The question here is which pressure brings the band gap of Zn2Al3InO8 (R-3m) to 3.773 eV, with a tolerance of 0.020 eV. The runs were done with r2SCAN+D3(BJ) in GPAW. We took the structures as relaxed with r2SCAN and did not relax them again. Runs are possible only at the following settings: 0, 4, 8 and 12 GPa.

We start at 0 GPa and obtain 3.459 eV. An extreme setting was used first, and the result was too low. The remaining candidates all lie on one side of it. Next is 8 GPa, with a result of 3.668 eV.

A straight line through the two latest results hits the target at about 12.0 GPa. The closest setting is 12 GPa, with a result of 3.760 eV. This meets the target of 3.773 eV within the tolerance, so no further runs are needed. In total the search took three runs.